The question is which of 12 crystals that contain germanium reaches an effective hole mass of 0.446 mₑ, with a tolerance of 0.030 mₑ. rev-vdW-DF2 calculations in CP2K 2026.2 test one candidate at a time.

Earlier calculations supply the minimum direct gap for all candidates, which are listed here.

| candidate | structure | minimum direct gap (eV) |
|---|---|---|
| ScGe2SbTe5 | P3m1 | 0.432 |
| GeBi2Sb2Te7 | P3m1 | 0.301 |
| Ge3SnTe2Se2 | Pm | 0.580 |
| GeSnTeSe | Pmn2_1 | 0.545 |
| ScGe2SbSe5 | P3m1 | 0.684 |
| Ti3GeO8 | Cmmm | 1.407 |
| ScGe2SbS5 | P3m1 | 0.842 |
| GeSnS2 | R3m | 0.335 |
| SiGe4PbN8 | C2/m | 0.521 |
| Si3Ge7 | R3m | 0.309 |
| GeBi3SbTe7 | P3m1 | 0.363 |
| HfGe5N8 | R-3m | 0.673 |

Among crystals that contain germanium, a larger minimum direct gap mostly goes with a larger effective hole mass, according to earlier results. The choice of candidate follows this. The first candidate is Ge3SnTe2Se2, and its effective hole mass comes out as 0.248 mₑ. The result is too low. Next is ScGe2SbSe5, whose minimum direct gap is larger at 0.684 eV, and it gives 0.461 mₑ. This crystal is the one that was looked for, so the search ends here.